The aim is to find the pressure at which Al3Ni9C (P4/mmm) has a lattice parameter a of 3.674 Å, within 0.002 Å. Each run is a PBE calculation in Quantum ESPRESSO. The search is limited to the settings 0, 3, 6 and 9 GPa, since runs are possible there and nowhere else.

The first setting is 9 GPa, and it gives 3.659 Å. So far the result is too low. It is known that pressure usually shortens the lattice parameters. This points to 3 GPa as the next setting, which gives 3.689 Å. Drawing a straight line through the last two results puts the target near 6.0 GPa. The next run is at 6 GPa, the nearest setting available, and gives 3.674 Å. This result is close enough to the target, so no further run is needed.